The question is at which thickness of a film with (110) faces the ionisation energy of BeS (zinc blende) reaches 7.11 eV, within 0.01 eV. Calculations with HSE06@PBE in GPAW answer it. The geometries come from a prior relaxation with r2SCAN. The set of accessible settings is limited to 5.2, 10.3, 15.5 and 20.7 Å.

At 20.7 Å, the first run gives 7.06 eV. Step one took the extreme setting. The value came out too low. This leaves settings on a single side. 15.5 Å is chosen next. The result is 7.08 eV. The direction was right. The step was too short. A run at 5.2 Å follows and gives 7.21 eV. The target is bracketed by 5.2 Å and 15.5 Å. A run at 10.3 Å follows. It gives 7.12 eV. The target of 7.11 eV is met within the tolerance. The search stops here.